This page records a search for the biaxial strain in the (010) plane at which the maximum zone-centre phonon frequency without LO shift of AlCu (Pmmn) comes to 324.39 cm⁻¹, with a tolerance of 0.50 cm⁻¹. All runs use PET-MAD-S 1.6 in UPET. The runs are restricted to 0, +1.2, +2.4 and +3.6 %. No other settings can be used.

At +1.2 %, the first value obtained is 330.95 cm⁻¹.

The value is too high, but one run alone does not tell us which way to move. A second run at +2.4 % gives 324.22 cm⁻¹.

The result lies within the tolerance, which ends the search after two runs.

An interpolation between the runs puts exactly 324.39 cm⁻¹ at roughly +2.37 %.